Using SevenNet 0.13.0 with SevenNet-0, we search for the biaxial strain in the (110) plane at which the density of NbP (I4_1md) comes to 6.58 g/cm³ within 0.02 g/cm³. The choice is restricted to the settings -3, -1.5, 0, +1.5 and +3 %, since runs are possible at these values only.

We start at 0 %, which gives 6.35 g/cm³.

So far the value is too low. Since stretching a crystal usually lowers its density, the next run moves to the side that this points to, with -3 %, and gives 6.57 g/cm³.

This meets the tolerance, and the search ends here, having taken two runs in total.